# Choosing the biaxial strain in the (0001) plane for NbCuO3 (R-3c) to reach a set strain normal to the plane

For NbCuO3 (R-3c), the aim is a strain normal to the plane of -1.21 % within 0.20 %. The biaxial strain in the (0001) plane is varied, and each setting is calculated with PBE in the unnamed code. The calculations are restricted to the following settings: -2, -1, +1 and +2 %.

At -1 %, the starting point, the result is 1.17 %. Because a crystal that is stretched in a plane usually gets thinner across it, a result that is too high tells us which side of the range to try next. We therefore choose +1 % and obtain -1.17 %. This is within the tolerance of the target, so the search ends here.